One candidate at a time, the formation energy of 12 crystals of space group C2/m is calculated with r2SCAN in GPAW 26.7.0 until one comes to -0.415 eV/atom, within 0.070 eV/atom. The table lists the mean nearest-neighbour distance of every candidate, taken from earlier calculations.

| candidate | mean nearest-neighbour distance (Å) |
|---|---|
| HfTiMo2S8 | 2.44 |
| AlGaTe3 | 2.66 |
| Sc2Al2InN5 | 2.12 |
| ZrTi2MoSi4 | 2.52 |
| CsCrCl3 | 2.64 |
| Ta6WC7 | 2.21 |
| WP2 | 2.39 |
| HfNbRe2 | 2.75 |
| ZrTi6N7 | 2.10 |
| ZrVC2 | 2.18 |
| In3Cu2 | 2.72 |
| Al3Cu3Ag2 | 2.56 |

Earlier results for crystals of space group C2/m show that those with a larger mean nearest-neighbour distance mostly have a higher formation energy. This guides the choice.

The search starts with ZrTi6N7, which gives -1.902 eV/atom. This is too low, so the next candidate has a larger mean nearest-neighbour distance: AlGaTe3, with 2.66 Å. It gives -0.369 eV/atom. With -0.369 eV/atom, AlGaTe3 meets the target after two runs.